The question considered here is which strain along [001] under uniaxial stress gives CaS (rock salt) a uniaxial stress of 2.5 GPa, to within 0.3 GPa. It is answered with MACE-MPA-0+D3(BJ) calculations carried out in MACE 0.3.16. The set of settings at which calculations were possible is limited to -2, -1, +1 and +2 %.

Calculated at +1 %, the value is 1.3 GPa. Given that the present result is too low, and given that more stretching needs more tensile stress, the appropriate next setting is +2 %. It gives 2.4 GPa. Since this agrees with the target of 2.5 GPa to within the tolerance, the search concludes after two runs.